To find the strain along [0001] under uniaxial stress that brings the volume per atom of MgZnO2 (P-6m2) to 11.370 Å³, within a tolerance of 0.007 Å³, a sequence of revPBE+D3(BJ) calculations was run with SIESTA. Only the settings -0.8, 0, +0.8 and +1.6 % are accessible to the calculations, which restricts the comparison to these points.

At +1.6 %, the initial calculation yields 11.460 Å³. The result so far was too high, and since stretching a crystal usually gives it more volume, the next run used +0.8 %, which gave 11.419 Å³. A linear estimate based on the two latest runs gives roughly −0.16 %, and the calculation at the closest available setting, 0 %, returns 11.372 Å³. This value is within the tolerance of the target, so no further runs were needed, and the search was complete after three runs.